Question: which of 14 crystals of space group Amm2 that contain tin has a shear modulus of 20.48 GPa, within 2.00 GPa? The shear modulus is calculated with SevenNet-l3i5 in SevenNet, one candidate at a time.

The table lists the mean nearest-neighbour distance of each candidate. The values come from earlier calculations.

```
candidate	mean nearest-neighbour distance (Å)
Ba2Ti4SnPbO12	2.01
TiSnPb2O6	2.04
Cu4AgAu3Sn4	2.71
Mn3Ni3Sn2	2.51
BaSn2PbO6	2.19
Ni4CuAuSn2	2.60
Ba3ZrSnPbO9	2.28
Cu5AgSn2	2.67
Si3SnC4	1.93
Co3Cu3Sn2	2.57
V3Mn3Sn2	2.48
Cr3Fe3Sn2	2.48
CaHf2SnO6	2.08
NiCu4Au3Sn4	2.64
```

The choice rests on earlier results for crystals of space group Amm2 that contain tin. In these, the shear modulus mostly falls as the mean nearest-neighbour distance rises.

The first candidate is Ni4CuAuSn2. Its shear modulus comes out at 30.02 GPa. Since the result is too high, the next candidate has a larger mean nearest-neighbour distance. This is Cu4AgAu3Sn4, with 2.71 Å. Its result: 17.02 GPa. From the last two results, a straight line gives a mean nearest-neighbour distance of about 2.68 Å. The candidate Cu5AgSn2, at 2.67 Å, is nearest. It gives 19.36 GPa. This is the crystal that was sought.